This section searches for the shear strain between [001] and [010] that brings the mean nearest-neighbour distance of PtRu2 (C2/m) to 2.615 Å, within 0.002 Å. All runs use MACE-MPA-0 in MACE. The calculations are possible at 0, +2.25, +4.5 and +6.75 % and at no other setting.

The first run, at 0 %, gives 2.649 Å. I start at one end of the range, and the result is too high. This leaves settings on one side only. With +4.5 %, the value becomes 2.627 Å. A straight line through the last two runs reaches the target at about +7.0 %. The nearest available setting is +6.75 %, which gives 2.616 Å. The search stops here, with three runs in total, because this value matches 2.615 Å closely enough.